Which isotropic strain puts the pressure of BAs (zinc blende) at −10.35 GPa, allowing 0.40 GPa either way? Runs with r2SCAN in the unnamed plane-wave code provide the answer. The calculations could be run only at +0.5, +1, +1.5, +2, +2.5 and +3 %.

At +2 %, the first calculation yields −7.41 GPa. The value stands too high at this point. Because compressing the lattice raises the pressure, the right move is clear. The search goes to +3 %. There it finds −10.41 GPa.

It lies within the tolerance of the target. No further run is needed. An exact −10.35 GPa would lie at about +2.980 %, if we interpolate between the runs.